## Target volume per atom among crystals of two elements

One candidate at a time, BLYP+D3 calculations in VASP 6.6.1 give the volume per atom of 10 crystals of two elements, until one reaches 27.6 Å³ within 0.6 Å³. The mean atomic mass of each candidate is already known:

| candidate | structure | mean atomic mass (u) |
|---|---|---|
| SiC | zinc blende | 20 |
| NiO | rock salt | 37 |
| Al2O3 | R-3 | 20 |
| TlF | Fmmm | 112 |
| SnS2 | CdI2 type | 61 |
| GaAs | zinc blende | 72 |
| Cu2O | Pn-3m | 48 |
| HfO2 | P2_1/c | 70 |
| ZrO2 | Pca2_1 | 41 |
| Re2C | P6_3/mmc | 128 |

In crystals of two elements, earlier results link a higher mean atomic mass mostly to a larger volume per atom. This trend guides which candidate comes next. The volume per atom of GaAs, the first candidate, comes out as 24.1 Å³. This is too low, so a crystal with a higher mean atomic mass is next: TlF, at 112 u. It gives 27.9 Å³. This lies within tolerance, so this crystal is the one sought.